## NbW2Mo (P2/m): finding the biaxial strain in the (001) plane that gives a chosen Fermi velocity

We seek the biaxial strain in the (001) plane at which the Fermi velocity of NbW2Mo (P2/m) comes to 7.791 ×10⁵ m/s, within 0.010 ×10⁵ m/s. Each run is a calculation with PBEsol in GPAW. Only the settings -1, 0, +1 and +2 % can be computed.

At 0 %, the calculation yields 7.721 ×10⁵ m/s.

The result lies below the target. A single run cannot reveal the trend, so the next run is at -1 %. The value there is 7.797 ×10⁵ m/s. With this result the target is met within the tolerance. In total the search took two runs.